### Locating a chosen mean nearest-neighbour distance among crystals of four elements

The search concerns 12 crystals of four elements, and the goal is a mean nearest-neighbour distance of 2.487 Å, within 0.030 Å. With PBE in VASP, the candidates are calculated one at a time. The table below lists the mean atomic mass of each candidate, which is already known.

<table>
<tr><th>candidate</th><th>structure</th><th>mean atomic mass (u)</th></tr>
<tr><td>Al3In2As4P</td><td>Cm</td><td>64</td></tr>
<tr><td>Ti2Ta2NbC5</td><td>R3m</td><td>61</td></tr>
<tr><td>Mg3Zn5Se7S</td><td>Pm</td><td>62</td></tr>
<tr><td>MgTiOs2C4</td><td>P4mm</td><td>63</td></tr>
<tr><td>TiCoCuPt</td><td>P4mm</td><td>91</td></tr>
<tr><td>MgZn4GaOs2</td><td>R-3m</td><td>92</td></tr>
<tr><td>AlGa2In2N5</td><td>C222_1</td><td>47</td></tr>
<tr><td>Cd2Co6CN</td><td>P4/mmm</td><td>60</td></tr>
<tr><td>CdCu2GeTe4</td><td>I-4</td><td>103</td></tr>
<tr><td>AuSn2SbSe5</td><td>P3m1</td><td>106</td></tr>
<tr><td>Ni3Ag2PdSn2</td><td>Pm</td><td>92</td></tr>
<tr><td>TaAl7CuW2</td><td>Cm</td><td>73</td></tr>
</table>

In the search that follows, one guide is the trend seen earlier for crystals of four elements: where the mean atomic mass is higher, the mean nearest-neighbour distance is mostly larger as well. Calculated first, MgZn4GaOs2 has a mean nearest-neighbour distance of 2.651 Å. Since the value exceeds the target, the search moves to TiCoCuPt, whose mean atomic mass of 91 u is lower. Its result is 2.573 Å. This is too high, so a crystal with a lower mean atomic mass comes next: TaAl7CuW2, with 73 u. It gives 2.645 Å. With TaAl7CuW2, the result departs from the target rather than approaching it. This shows that the mean atomic mass is not all that matters, and the search continues. With the last value too high, Al3In2As4P is taken next, as its mean atomic mass (64 u) is lower. The calculation yields 2.478 Å. Since this falls within the tolerance, the search is complete and this crystal is the answer.